Finding the pressure that gives HfPtTe2Se2 (P2/m) a chosen volume per atom

We want the volume per atom of HfPtTe2Se2 (P2/m) to come to 25.849 Å³, give or take 0.200 Å³, by changing the pressure. Each run is a calculation with MACE-MPA-0 in MACE 0.3.16. Only the following settings are available for runs: 0, 1.5, 3 and 6 GPa.

The first run, at 0 GPa, gives 27.699 Å³. Our current result is too high. We know that pressure lowers the volume per atom, and this tells us to move to 3 GPa. There the value is 24.663 Å³. The linear estimate from the last two runs is about 1.8 GPa. The nearest setting we can use is 1.5 GPa, and it yields 25.795 Å³. We have reached the target of 25.849 Å³ within the tolerance, which ends the search.